**Which biaxial strain in the (001) plane gives ScIn2Cu3O6 (C2/m) the wanted minimum direct gap**

At what biaxial strain in the (001) plane does the minimum direct gap of ScIn2Cu3O6 (C2/m) reach 1.25 eV, within 0.01 eV? Calculations with PBEsol in VASP answer this. Calculations can be run at -1.2, 0, +1.2 and +2.4 % and at no other settings.

The first calculation is done at 0 %. It gives 1.23 eV.

The result is too low. With only one point, the direction is unknown. A second run at +1.2 % gives 1.20 eV.

A straight line through the last two runs reaches the target at about −0.8 %. The nearest available setting is −1.2 %. It gives 1.26 eV.

The result meets the target within the tolerance. No further runs are needed.